### Finding the biaxial strain in the (0001) plane that gives CrB2 (P6/mmm) the wanted maximum atomic spin moment

The maximum atomic spin moment of CrB2 (P6/mmm) should come to 0.43 μB, within 0.04 μB. I searched for the biaxial strain in the (0001) plane that does this, using LDA (VWN) in FLEUR MaX-R8.1. I didn't relax the structures with the method used here. They had been relaxed with PBEsol beforehand. Keep in mind that the settings are limited to -1.5, 0, +1.5 and +3 %.

I started at 0 %. That gave 0.34 μB. That was below the target, and one run can't show the direction. A second run at -1.5 % gave 0.55 μB. The search ends without a match. The target of 0.43 μB lies between the results for -1.5 % and 0 %, which are neighbouring settings. Both miss the tolerance. 0 % comes closest, with 0.34 μB. A line between the two points gives about -0.6 %.